# Finding a crystal with a given band gap among crystals that contain oxygen

The task is to find, among 11 crystals that contain oxygen, one with a band gap of 2.053 eV, within 0.100 eV. Candidates are calculated one after another with AM05 in ABINIT. Before these calculations, all structures were relaxed with a different method, PBE.

The mean atomic mass of each candidate is already known and is listed below.

| candidate | structure | mean atomic mass (u) |
|---|---|---|
| SnSiO4 | Cmmm | 35.13 |
| SiO2 | P4_2/mnm | 20.03 |
| TiGeO3 | cubic perovskite | 33.70 |
| GeO2 | P4_12_12 | 34.88 |
| Mg3HgO4 | Cmmm | 42.19 |
| YAlO3 | P6_3/mmc | 32.78 |
| BaCaTi2O6 | P4/mmm | 36.91 |
| KScNb2O6 | P4/mmm | 36.59 |
| ZrO2 | I4_1/amd | 41.07 |
| Ti2N2O | Cmc2_1 | 27.95 |
| NbPO5 | P4/nmm | 29.12 |

The choice is guided by earlier results for crystals that contain oxygen, in which a higher mean atomic mass mostly goes with a smaller band gap.

We start with BaCaTi2O6, which gives 1.784 eV.

The result is too low. Going to a lower mean atomic mass leads us to SnSiO4 (mean atomic mass 35.13 u), with a result of 1.727 eV.

SnSiO4 does not follow the rule of thumb, since its result lies further from the target. So the mean atomic mass is not all that counts, and the search continues. Since the result is below the target, the next candidate should have a lower mean atomic mass. We choose TiGeO3 (33.70 u), which gives 1.967 eV.

That is within the tolerance, so the search ends with this crystal.